Target: a band gap of 0.449 eV for La2ZnO4 (I4/mmm), within 0.005 eV. The setting to vary is the shear strain between [110] and [001]. All runs use PBEsol in Quantum ESPRESSO. Only 0, +1.12, +2.25 and +3.38 % can be used. Other settings are not available for runs.

The search starts at 0 %. The result is 0.430 eV. Run one sat at the edge of the available settings. It came out too low. The remaining candidates all lie on one side. Next is +2.25 %. Its value is 0.480 eV. The last two runs suggest, on a straight line, a setting of about +0.9 %. The nearest available one is +1.12 %. At +1.12 %, the value is 0.448 eV. The result meets the target of 0.449 eV within the tolerance. The search stops after three runs.